For ZrPtGe (half-Heusler), the share of Zr replaced by Hf is varied until the band gap is 1.14 eV within 0.01 eV. All runs use PBEsol in GPAW. The settings open to calculation are 0, 25, 50, 75 and 100 %, and no others.

At 0 % the result is 1.22 eV. Run one, at the limit of the range, gave too high a value, which leaves the settings on one side. Of these, 50 % is next and yields 1.18 eV. The last two runs, joined by a straight line, put the target at about 100 %. The run at 100 %, nearest available, gives 1.14 eV. With 1.14 eV, the run at 100 % meets the target after three runs.

The runs, in the order in which they were carried out, are as follows.

| share replaced (%) | band gap (eV) |
|---|---|
| 0 | 1.22 |
| 50 | 1.18 |
| 100 | 1.14 |